# Biaxial strain in the (0001) plane needed for a chosen minimum direct gap in Sc4InN5 (R-3m)

Which biaxial strain in the (0001) plane brings the minimum direct gap of Sc4InN5 (R-3m) to 1.167 eV within 0.010 eV? Runs with LDA in VASP answer this. Calculations exist for -1, 0, +1 and +2 % and for no other settings.

A first calculation at 0 % returns 1.258 eV.

The result is above the target. A single run cannot tell the direction, so the next one is at -1 %. It gives 1.173 eV. This is within the tolerance, so the search ends.